## Locating the biaxial strain in the (001) plane that sets the density of TaNb3O8 (Cmmm)

Calculations with PBEsol in Quantum ESPRESSO were used to find the biaxial strain in the (001) plane at which TaNb3O8 (Cmmm) has a density of 6.825 g/cm³, within 0.010 g/cm³. Runs can be performed at -1, 0, +1 and +2 %, and at no other setting.

At 0 %, the first calculation gave 6.973 g/cm³. So far the result is too high. It is known that stretching a crystal usually lowers its density. The search therefore moves to +2 %. There the value is 6.824 g/cm³. This run, at +2 %, gave 6.824 g/cm³ and met the target. In total, the search took two runs.